**Identifying a crystal with a given minimum optical phonon frequency among crystals that contain zinc**

Sequential revPBE calculations in SIESTA are used to identify, among 11 crystals that contain zinc, a crystal with a minimum optical phonon frequency of 119.3 cm⁻¹ within 3.0 cm⁻¹. Previously calculated volumes per atom for all candidates are as follows.

| candidate | volume per atom (Å³) |
|---|---|
| Cu2ZnSnS4 (I-4) | 21.43 |
| TaZn2 (cubic Laves) | 15.23 |
| ZnNiRu2 (P4/mmm) | 13.38 |
| ZnSnN2 (P3m1) | 14.57 |
| MgZnS2 (P3m1) | 22.77 |
| ZnIr2B2 (I4/mmm) | 11.47 |
| ZnGeN2 (P3m1) | 12.37 |
| Zn2SeS (Pmn2_1) | 23.12 |
| ZrZnCu2S4 (I-4) | 21.16 |
| ZnPbS2 (P3m1) | 28.53 |
| CdZnS2 (P3m1) | 24.15 |

For crystals that contain zinc, a lower minimum optical phonon frequency is mostly found together with a larger volume per atom, according to earlier results. Candidates are chosen accordingly. The first calculation, for Cu2ZnSnS4, yields 68.2 cm⁻¹. The value falls short of the target. ZnIr2B2, whose volume per atom is smaller at 11.47 Å³, is calculated next. It gives 129.3 cm⁻¹. Linear estimate: volume per atom of about 13.10 Å³. Among the remaining candidates, ZnNiRu2 (13.38 Å³) is nearest and yields 118.0 cm⁻¹. This crystal is therefore identified as the one sought, and no further candidates are examined.